For ZrSO (P4/nmm), I'm looking for the biaxial strain in the (110) plane that gives a volume per atom of 13.554 Å³ ± 0.030 Å³, using MACE-MPA-0 in MACE. The settings we could run are -3.6, -2.4, -1.2 and 0 %. Nothing in between was computed.

First run at 0 %: 13.927 Å³. The value so far is too high. Since stretching a crystal usually gives it more volume, the next run goes to −1.2 %, which gives 13.740 Å³. A linear estimate gives about −2.4 %. The closest available setting is −2.4 %, with 13.565 Å³. Good enough. The search ends here, after three runs in total.